The mean nearest-neighbour distance of PbSe (rock salt) should reach 3.020 Å, within 0.001 Å. The biaxial strain in the (111) plane needed for this is found from LDA calculations in GPAW. Calculations are available only at the following settings: -1, -0.5, 0, +0.5 and +1 %.

A first run is made at 0 %. It gives 3.016 Å.

Because stretching a crystal usually moves its atoms apart and the value so far is too low, +0.5 % is the setting to try next. It gives 3.020 Å.

With this value inside the tolerance, the search is complete after two runs.